We look for the strain along [001] under uniaxial stress at which the volume per atom of In2SiGeO7 (Cm) equals 12.42 Å³, allowing a tolerance of 0.01 Å³. The answer comes from calculations with PBEsol in VASP 6.6.1. Calculations are available only at the following settings: -1.6, -0.8, 0, +0.8 and +1.6 %.

Run one is made at 0 %. It gives 12.48 Å³.

Because stretching a crystal usually gives it more volume, a result that is too high tells us which side to search on. The next run uses -0.8 % and gives 12.45 Å³.

The last two results, joined by a straight line, reach the target at about -1.60 %. Taking the nearest available setting, -1.6 %, gives 12.42 Å³.

This meets the target within the tolerance, and the search stops after three runs.

Each run mentioned above appears in the table below, listed in the order of execution.

```
strain (%)  volume per atom (Å³)
0                          12.48
-0.8                       12.45
-1.6                       12.42
```